Calculations with PBE in the unnamed plane-wave code, done one candidate at a time, are used to find which of 10 crystals of space group Pmm2 that contain sulfur has a band gap of 0.80 eV within 0.04 eV. The table lists the mean nearest-neighbour distance for each candidate, known from earlier calculations.

```
candidate,mean nearest-neighbour distance (Å)
Hf3TiS8,2.433
NaAsTeS,2.681
Zr2HfGeS8,2.458
TiSnPb2S6,2.469
NaSbTeS,2.822
ZnCdSeS,2.462
Cd4SeS3,2.580
Pb4Te2SeS,3.086
NaBiTeS,2.881
MgZn2S3,2.377
```

Within crystals of space group Pmm2 that contain sulfur, earlier results link a larger mean nearest-neighbour distance to a smaller band gap in most cases, which guides the choice of candidates. A first calculation, for NaAsTeS, yields 0.00 eV. Since the result falls short of the target, Hf3TiS8 follows, its mean nearest-neighbour distance being smaller at 2.433 Å. The result is 0.77 eV. The search ends here, since this crystal meets the target of 0.80 eV.